Here is our question. At which strain along [001] under uniaxial stress does the mean nearest-neighbour distance of V7Ru (I4/mmm) reach 2.5590 Å, within 0.0008 Å? We answer it with PET-OMat-S calculations in UPET. Only the following settings can be chosen for a run: -4.5, -3, -1.5 and 0 %.

Our starting point is 0 %. There the calculation gives 2.5706 Å. The current value is too high. Here the physics helps, since stretching a crystal usually moves its atoms apart. The next setting is therefore −3 %. It gives 2.5610 Å. We moved in the right direction, but not far enough. The next run is further on, at −4.5 %. It gives 2.5572 Å. The search ends without a match. The target is 2.5590 Å. It lies between the results for −4.5 % and −3 %, which are neighbouring settings. Neither result is within the tolerance. −4.5 % comes closest, with 2.5572 Å. By linear interpolation, the target would be reached at about −3.8 %.